Goal: find, among 14 point defects in crystals that contain rhenium, a crystal whose change in volume per atom is within 0.200 % of 2.111 %. The change in volume per atom of each candidate is calculated separately with PBE+D3(BJ) in VASP 6.6.1. Earlier calculations give the distance to the site's neighbours of each candidate, listed below.

```
candidate   crystal structure                      defect  mean distance to neighbours (Å)
ReW3Se2S6                  Cm                     16.7% P                            2.424
ReSnS4                  P-6m2  Cl-doped, cell of 24 atoms                            2.683
ReW3S8                   Pmm2                    12.5% Cl                            2.691
ReMoSn2S8                Pmm2  Bi-doped, cell of 24 atoms                            2.737
ReMoTe2S2                P3m1  Sb-doped, cell of 24 atoms                            2.801
HfReSe2S2               P-6m2  Br-doped, cell of 24 atoms                            2.720
ReMo3Se8                 Pmm2  Ti-doped, cell of 24 atoms                            2.521
VReS4                   P-6m2                    6.25% Sb                            2.831
ReMoS4                   C2/m   P-doped, cell of 24 atoms                            2.434
ReW2MoS8                 Pmm2  Ta-doped, cell of 24 atoms                            2.437
ReMo3Se3S5                 Pm  As-doped, cell of 24 atoms                            2.548
TaReMo2S8                Imm2                    12.5% Sb                            2.788
ReWMo2S8                 Pmm2  In-doped, cell of 24 atoms                            2.536
ReMoSe2S2                C2/m                      25% Sb                            2.745
```

Within point defects in crystals that contain rhenium, earlier results link a larger distance to the site's neighbours to a larger change in volume per atom in most cases. Candidates are chosen with this in mind. The search begins with Ti-doped ReMo3Se8, which gives -1.247 %. Below target, so the search moves to VReS4 with 6.25% Sb, with a larger distance to the site's neighbours (2.831 Å), and obtains 2.213 %. This value matches the target of 2.111 % within the tolerance, so the search ends with this crystal.